The question considered here is the share of Sn replaced by Si at which SnO2 (Pbcn) attains a formation energy of -1.805 eV/atom, with a tolerance of 0.050 eV/atom. Calculations with SevenNet-0+D3(BJ), carried out in SevenNet, are used to answer it. Calculations are available only at 0, 25, 75 and 100 %.

Starting at 75 %, the calculation gives -2.397 eV/atom. This is below the target. As a single run does not show which direction to take, a second run is made at 25 %. It gives -1.957 eV/atom. A straight line through the two most recent results suggests the target near 8 %. The closest available setting is at 0 %, and there the value is -1.790 eV/atom. The value is thus close enough to the target of -1.805 eV/atom, and the search concludes.

The table below summarises every run described above, in the sequence in which it was performed.

```json
[
  {"share replaced (%)": 75, "formation energy (eV/atom)": -2.397},
  {"share replaced (%)": 25, "formation energy (eV/atom)": -1.957},
  {"share replaced (%)": 0, "formation energy (eV/atom)": -1.790}
]
```